Which of 13 crystals that contain arsenic has an effective electron mass of 0.109 mₑ, within 0.010 mₑ? The effective electron mass is calculated with PBEsol in the unnamed plane-wave code, one candidate at a time.

From previous calculations, the minimum direct gap of each candidate is as follows.

| candidate | structure | minimum direct gap (eV) |
|---|---|---|
| Al2Ga2SbAs3 | Amm2 | 0.31 |
| AlGa2Sb2As | Imm2 | 0.53 |
| Al5Sb4As | R3m | 0.42 |
| Al3In2AsP4 | R3m | 1.57 |
| CaAlAsO | P6_3mc | 2.32 |
| MgZnAsF | P3m1 | 1.09 |
| MgGeAsP | I2_12_12_1 | 1.16 |
| AlGa4InAs6 | Cm | 0.46 |
| Al2Ga4As3P3 | P3m1 | 0.98 |
| AlGaInAs3 | Imm2 | 0.45 |
| AlGa2AsN2 | C222_1 | 0.90 |
| Al2SbAs | Pmm2 | 0.87 |
| Ga5AsP3N | Imm2 | 0.46 |

Guide for the search: among crystals that contain arsenic, the minimum direct gap and the effective electron mass have mostly risen together in earlier results, a larger minimum direct gap going with a larger effective electron mass.

1. Run 1: Al2Ga2SbAs3, with an effective electron mass of 0.057 mₑ.
2. Since the last result is too low, tried AlGa2Sb2As (a larger minimum direct gap, 0.53 eV) and got 0.040 mₑ.
3. Against the rule of thumb, AlGa2Sb2As ends up further from the target. Evidently the minimum direct gap alone does not decide it. Continuing the search. Result below target. Next candidate AlGa2AsN2, whose minimum direct gap of 0.90 eV is larger. It gives 0.111 mₑ.

This crystal meets the target of 0.109 mₑ. Search ended after three runs.